# Target effective hole mass within crystals of space group R-3m

Which of 9 crystals of space group R-3m has an effective hole mass of 0.696 mₑ within 0.020 mₑ? Effective hole mass is calculated one candidate at a time with LAK in VASP. Before these calculations, all structures were relaxed with PBEsol.

Known band gaps of the candidates, taken from earlier calculations, are listed below.

| candidate | band gap (eV) |
|---|---|
| CdPb3Te4 | 0.6 |
| GaInN2 | 1.5 |
| RbLaO2 | 3.8 |
| ScGaN2 | 2.1 |
| Ca6As3P | 1.4 |
| ZrTiO4 | 2.1 |
| SiGe | 1.0 |
| Sc3InN4 | 1.3 |
| Al3GaAg4O8 | 2.0 |

Previous results for crystals of space group R-3m mostly pair a larger band gap with a larger effective hole mass, and candidates are chosen accordingly.

RbLaO2 first. Its effective hole mass comes out as 1.265 mₑ.

The value is above the target, so the next candidate has a smaller band gap. This is ScGaN2 (2.1 eV), which gives 0.683 mₑ.

This crystal is the one looked for, and the search ends here.